Finding the biaxial strain in its plane that gives MoSeS (single layer) a chosen minimum direct gap

Calculations with PBEsol in VASP 6.6.1 are used to answer one question: at which biaxial strain in its plane does MoSeS (single layer) reach a minimum direct gap of 1.377 eV, within 0.030 eV? The available settings are limited to 0, +1.5, +3 and +6 %. Other settings cannot be computed.

A first calculation at +6 % gives 1.122 eV.

The opening run, at one extreme of the settings, fell short of the target. Because of this, only settings on one side are left. We try +1.5 % next and obtain 1.511 eV.

A straight line through the last two runs reaches the target at about +3.1 %. The nearest available setting is +3 %, which gives 1.368 eV.

This meets the target of 1.377 eV within the tolerance. The search took three runs.